We now ask which of 13 crystals of space group R-3m has a density of 4.6 g/cm³, within 0.2 g/cm³, calculating the density for one candidate at a time with SevenNet-l3i5 in SevenNet 0.13.0. The mean atomic mass of each candidate is known beforehand and is listed below.

```
candidate   mean atomic mass (u)
PbSnS2                        98
In2Ni3S2                      67
Ta5Al2C3                      99
In2SbP                        96
Li2Mn3CuO8                    26
YNi3                          66
Mg2Pt3O8                      59
Na3Li2F5                      18
Cu2SeO                        56
ZrTi3N4                       36
ScInN2                        47
Rh3Pb2Se2                    126
MgGeO2                        32
```

Our choice is guided by earlier results for crystals of space group R-3m, in which a higher mean atomic mass mostly went along with a higher density.

Beginning with In2SbP, we find a density of 6.3 g/cm³. Since the result is too high, In2Ni3S2 comes next. Its mean atomic mass of 67 u is lower. The calculation gives 6.8 g/cm³. The rule of thumb fails for In2Ni3S2, whose result lies further from the target, and this reminds us that the mean atomic mass is not the only influence. We carry on with the search. Since the result is too high, ZrTi3N4 comes next. Its mean atomic mass of 36 u is lower. The calculation gives 5.9 g/cm³. As the last result is too high, we pick Na3Li2F5, whose mean atomic mass of 18 u is lower, and find 2.7 g/cm³. Since the value is too low, the search turns to a higher mean atomic mass, choosing MgGeO2 (32 u). It gives 4.6 g/cm³. The result lies close enough to the target of 4.6 g/cm³, and this crystal is therefore the one sought.